# Li4PbSe2I2 (P4/mmm): setting band gap by strain along [100] under uniaxial stress

At which strain along [100] under uniaxial stress does Li4PbSe2I2 (P4/mmm) reach a band gap of 0.63 eV, within 0.01 eV? Runs with LDA in GPAW answer this. Before this step, each structure was relaxed with PBE. Runs are possible only at 0, +1.2, +2.4 and +3.6 %.

The first calculation, at 0 %, returns 0.76 eV. Run one sat at the edge of the available settings and came out too high. With one side left to search, +2.4 % is next. Result: 0.63 eV. That meets the target of 0.63 eV within tolerance. Search closed after two runs.